What we want is the strain along [0001] under uniaxial stress at which CaBe2As2 (P-3m1) has a band gap of 1.360 eV, give or take 0.005 eV. To find it, we run G0W0@PBEsol calculations in VASP. Just so it's clear where the structures come from, they had been relaxed with r2SCAN beforehand, not with the method used for these values. Our options for the calculation are -2, -1, 0, +1 and +2 %. Any answer has to be one of these.

Our first run is at 0 %, and it returns 1.387 eV. Too high, then. With a single point there's no telling which direction helps, so we try −1 % and get 1.363 eV. Here the result is inside the tolerance, and the search is done after two runs.